### Finding the biaxial strain in the (001) plane that sets the volume per atom of Si3GeO8 (Cmmm)

We look for the biaxial strain in the (001) plane that brings the volume per atom of Si3GeO8 (Cmmm) to 8.174 Å³. A deviation of 0.009 Å³ is allowed. The method is PBEsol, in VASP 6.6.1. We can run the calculation at -0.5, 0, +0.5 and +1 % only.

The calculation at +1 % comes first. It gives 8.361 Å³. The current value is too high. Physics tells us that stretching a crystal usually gives it more volume. This points to +0.5 %, which gives 8.300 Å³. From the last two runs, a straight line puts the target at about -0.53 %. The nearest setting is -0.5 %. There we get 8.180 Å³. This meets the target 8.174 Å³. No further runs are needed.

The table gives every run from above, in the order of calculation.

```
strain (%)  volume per atom (Å³)
1                          8.361
0.5                        8.300
-0.5                       8.180
```